### Screening crystals of space group R-3m that contain chlorine by band gap

This part records a search among 15 crystals of space group R-3m that contain chlorine for a band gap of 4.1 eV, within 0.2 eV. Each candidate was calculated on its own with PBE in GPAW. Here are the candidates with their formation energy, as found in earlier calculations:

| candidate | formation energy (eV/atom) |
|---|---|
| Cs4NbBiCl12 | -1.65 |
| Cd2BiCl | -0.24 |
| Li4NCl | -0.87 |
| Ag2ICl | -0.35 |
| BaCaCl2F2 | -2.94 |
| Rb2K2PCl | -0.73 |
| KNaCl2 | -1.91 |
| Sr2NCl | -1.42 |
| Rb2Na2PCl | -0.64 |
| SrMgCl4 | -2.04 |
| Pb2NCl | -0.05 |
| CsNaCl2 | -1.87 |
| BaPbCl2F2 | -2.29 |
| SrPbCl4 | -1.87 |
| KLaCl4 | -2.31 |

In my earlier results for crystals of space group R-3m that contain chlorine, those with a higher formation energy mostly have a smaller band gap. I used this to guide the choice, but only within crystals of space group R-3m that contain chlorine. The search began with Sr2NCl, which gave a band gap of 1.9 eV. To bring the value up, I turned to a crystal with a lower formation energy. That was KLaCl4, at -2.31 eV/atom, which gave 4.0 eV. With this result within the tolerance, the search is over after two runs, and this is the crystal I was after.